### Using the pressure to reach a given density for MgPbS2 (P3m1)

We look for the pressure that brings the density of MgPbS2 (P3m1) to 5.07 g/cm³, with a tolerance of 0.03 g/cm³, using r2SCAN calculations in VASP 6.6.1. The runs are restricted to 0, 2, 4 and 8 GPa, and no other settings can be used.

A first run at 0 GPa yields 4.36 g/cm³. At this stage the value is too low. We know that pressure raises the density, so we move to 2 GPa and obtain 4.56 g/cm³. A straight line through the last two runs reaches the target at about 7.1 GPa. The nearest available setting is 8 GPa, which gives 5.05 g/cm³. That is within the tolerance, so the search finishes after three runs.